NaTaSO2 (P4/mmm): mean nearest-neighbour distance against biaxial strain in the (110) plane

Search over biaxial strain in the (110) plane for NaTaSO2 (P4/mmm). Goal: mean nearest-neighbour distance = 2.184 Å within 0.002 Å. Runs: LDA, Quantum ESPRESSO 7.5. Runs are available only at -2, -1, 0, +1 and +2 %.

At 0 %: 2.209 Å.

Value so far is too high. Since stretching a crystal usually moves its atoms apart, the next setting is −2 %, which gives 2.184 Å. This is within the tolerance around the target of 2.184 Å, so the search ends here after two runs.